Here is the question. Which of these 10 crystals that contain tin has an effective electron mass of 0.08 mₑ, within 0.02 mₑ? We calculate the effective electron mass one candidate at a time, with revPBE in SIESTA 5.4.2. Before these calculations, the crystal structures had been relaxed. The method for that was PBE. We start from what earlier calculations give us. That is the minimum direct gap of every candidate, listed below.

```
candidate          minimum direct gap (eV)
MgZnSn2O6 (R3)                       2.039
CaTiSnPbO6 (I-4)                     2.436
Si7SnC8 (P3m1)                       2.639
BaCaTiSnO6 (I-4)                     2.646
SnC (P3m1)                           0.891
Sn2CO6 (C222)                        1.601
SrSn2PbO6 (I-42m)                    1.625
Ba2TiSnO6 (Pmm2)                     2.051
SrCaTiSnO6 (I-4)                     2.804
TiSnPb2O6 (Pmm2)                     1.766
```

Earlier results for crystals that contain tin show a trend. Those with a larger minimum direct gap mostly have a larger effective electron mass. We use this to guide the choice.

We calculate TiSnPb2O6 first and get 0.58 mₑ.

The result is too high, so the next minimum direct gap should be smaller. SnC has 0.891 eV. It gives 0.08 mₑ.

That result falls inside the tolerance. The search ends here with this crystal, after two runs.